# Screening crystals that contain silicon by density

Among 9 crystals that contain silicon, which one reaches a density of 6.8 g/cm³ within 0.2 g/cm³? The density is calculated for a single candidate at a time, using PET-OMat-S in UPET 0.3.1.

The mean atomic mass needs no new calculation. The values for all candidates are these:

```
candidate           mean atomic mass (u)
SnGeSiC (Pmn2_1)                      58
Zr2Ni4PdIrSi8 (Pm)                    59
Si8SnC3 (Cm)                          32
ZrTi3Si2Ge2 (Pmm2)                    55
Si4Ge3SnPbC3 (Cm)                     58
Mg4SiGeO8 (P3m1)                      23
ZrWMo2Si4 (Pmm2)                      72
Co6SiGe2 (P-6)                        59
Ni2PdPtSi2 (P3m1)                     79
```

To choose the next candidate, we rely on a trend seen in earlier results for crystals that contain silicon: a higher mean atomic mass mostly comes with a higher density.

Our first choice is ZrWMo2Si4. Its density is 7.6 g/cm³. The result is above the target, so we pick a crystal with a lower mean atomic mass. Zr2Ni4PdIrSi8, at 59 u, gives 6.8 g/cm³. This is the crystal we were looking for, and the search ends here.